We used VASP 6.6.1 with PBEsol to work out which strain along [110] under uniaxial stress gave GaAs (zinc blende) a density of 5.37 g/cm³, allowing 0.01 g/cm³ either way. Only the settings -2.4, -1.2, 0, +1.2 and +2.4 % are admissible for the calculations.

To begin with we ran at 0 %, and the result was 5.30 g/cm³. Since stretching a crystal usually lowers its density, and our value was too low, we went to -2.4 % next. It came out at 5.37 g/cm³. So we had hit the target within the tolerance and stopped.